Screening crystals of space group P4/mmm for a target longitudinal speed of sound

The workflow calculates the longitudinal speed of sound of 10 crystals of space group P4/mmm, one at a time. It stops when a result lies within 0.2 km/s of 3.5 km/s. The calculations use PBEsol in VASP 6.6.1.

Earlier calculations provide the starting data. The table lists the mean nearest-neighbour distance for each candidate.

```
candidate,mean nearest-neighbour distance (Å)
SrLi4Se2I2,2.679
FePbO2,2.379
InNi2Au,2.674
Co2AgW,2.564
BaCaZr2O6,2.228
ZrTaCN,2.235
AlCo2Ag,2.599
BaPbTe2,3.356
Mg4SiPb,2.812
HgPt,2.869
```

In earlier results for crystals of space group P4/mmm, the mean nearest-neighbour distance and the longitudinal speed of sound mostly move in opposite directions. Candidates with a larger mean nearest-neighbour distance are therefore expected to have a lower longitudinal speed of sound. This guides the choice.

1. The search begins with BaPbTe2, which gives a longitudinal speed of sound of 3.0 km/s.
2. This result is too low. The next candidate therefore has a smaller mean nearest-neighbour distance. It is HgPt, with a mean nearest-neighbour distance of 2.869 Å. Its result is 3.5 km/s.

The target of 3.5 km/s is met by HgPt, with 3.5 km/s.